Finding the strain along [0001] under uniaxial stress that gives MgAl2GeC (P3m1) the wanted mean nearest-neighbour distance

The aim is to find the strain along [0001] under uniaxial stress at which MgAl2GeC (P3m1) reaches a mean nearest-neighbour distance of 2.298 Å, to within 0.001 Å. We use PET-OMat-S calculations, run in UPET. The workflow supports runs at -2.4, -1.2, 0, +1.2 and +2.4 % and at no other settings.

To begin with, we calculate at 0 % and get 2.295 Å. The value so far is too low. Since stretching a crystal usually moves its atoms apart, the next setting to try is +1.2 %, which gave 2.299 Å. With that, the result is within the tolerance and the search is done.